The biaxial strain in the (11-20) plane that gives Si3Ge5Sn2 (R3m) a chosen density

This entry records a search for the biaxial strain in the (11-20) plane at which Si3Ge5Sn2 (R3m) attains a density of 4.63 g/cm³ to within 0.01 g/cm³, using GFN1-xTB in tblite. Calculations for this entry are available only at -2.25, -1.5, -0.75 and 0 %.

At 0 %, the starting point, the calculation yields 4.55 g/cm³. The value so far is too low, and since stretching a crystal usually lowers its density, the next setting to try is -1.5 %, which gives 4.62 g/cm³. The value is close enough to the target of 4.63 g/cm³, which ends the search after two runs.